The task: among 15 crystals that contain barium, find one with an elastic constant C44 of 43 GPa, give or take 5 GPa. Each candidate is calculated separately with PBEsol, using the unnamed plane-wave code. Earlier calculations give the formation energy for each candidate, as listed here.

```
candidate           structure  formation energy (eV/atom)
Ba2ScTaO6              P4/mmm                       -3.24
BaMgGa                 P4/nmm                       -0.33
BaSrAsCl               P4/mmm                       -1.68
Ba2AlSbO6              P4/mmm                       -2.50
BaGa3Cu                  I4mm                       -0.38
BaZrO3       cubic perovskite                       -3.38
Ba2VMnO6               P4/mmm                       -2.56
Ba3ZrHf2O9              P-3m1                       -3.41
Ba4CaO5                  I4/m                       -2.64
BaSrCa2Sb2O              I4mm                       -1.70
BaMgAgGe2               I-4m2                       -0.47
Ba3ZrHf2O9             P4/mmm                       -3.41
KBaV2O6                 Fm-3m                       -2.53
Ba3ZrSn2O9              P-3m1                       -2.68
BaPdSiGe2                I4mm                       -0.62
```

To choose the next candidate, we use a trend from earlier results for crystals that contain barium: where the formation energy is higher, the elastic constant C44 is mostly lower. The first candidate is BaMgGa. Its elastic constant C44 comes out as 14 GPa. Being below the target, the result points to a lower formation energy. For BaPdSiGe2 (formation energy -0.62 eV/atom), the calculation gave 53 GPa. From the last two results, a straight line points to a formation energy of about -0.55 eV/atom. Among those left, BaMgAgGe2 is closest with -0.47 eV/atom. The calculation gives 50 GPa. Too high a result points to a higher formation energy, and BaGa3Cu, at -0.38 eV/atom, is calculated next, yielding 46 GPa. So this crystal is the one we were looking for.